For W4SeS7 (R3m), we search for the biaxial strain in the (0001) plane that brings the density to 8.130 g/cm³, allowing a deviation of 0.010 g/cm³. All runs use PBE+D3(BJ) in GPAW. Only the following settings are available for runs: -1, -0.5, 0, +0.5 and +1 %.

The first run, at -1 %, gives 8.256 g/cm³. Here stretching a crystal usually lowers its density. With the value so far too high, that places the next run at 0 %, and the result there is 8.134 g/cm³. The value falls within the tolerance, so no further runs are needed. In all, the search took two runs.